## On the biaxial strain in the (10-10) plane at which Al2SbAs (R3m) attains a prescribed volume per atom

Calculations with SevenNet, using SevenNet-0, are employed to determine the biaxial strain in the (10-10) plane at which the volume per atom of Al2SbAs (R3m) equals 27.04 Å³ to within 0.03 Å³. Calculations are, however, available only at 0, +0.8, +1.6 and +2.4 %, so the answer must be drawn from these settings alone.

A first calculation at 0 % produces 26.60 Å³.

It is known that stretching a crystal usually gives it more volume. As the result obtained so far is too low, the search moves accordingly to +1.6 %, where the value is 27.04 Å³. As this is within the tolerance of the target, the search is complete, having required two runs in all.